The aim of this search is to find the pressure at which the shortest interatomic distance of Ti5Si3 (P6_3/mcm) reaches 2.488 Å, within 0.004 Å. The question is answered with PBEsol calculations in the unnamed code. The calculations are possible at the settings -2, -1, 0, 0.3, 0.7, 1.5, 3, 5, 7.5 and 10 GPa and at no others.

The initial run is made at 0 GPa and gives 2.534 Å. Pressure usually brings the atoms closer together, as is known from physics. With the current value too high, this fixes the side on which the next setting lies, and 0.7 GPa was therefore run. Its result was 2.530 Å. Drawing a straight line through the last two runs places the target near 8.05 GPa. The closest setting that can be used is 7.5 GPa, and there the result is 2.488 Å. This is close enough to the target to end the search, which took three runs in total.